At what biaxial strain in its plane is the minimum direct gap of HfSeS (single layer) 1.446 eV, to within 0.020 eV? We find out with r2SCAN calculations in VASP 6.6.1. Runs are possible only at -1, 0, +1 and +2 %.

The first run, at 0 %, gives 1.211 eV. The result falls short of the target. With one run the direction is unknown, so the next run uses +2 %, which gives 1.456 eV. The result is close enough to the target of 1.446 eV. The search stops here. Interpolation between the runs gives about +1.92 % for exactly 1.446 eV.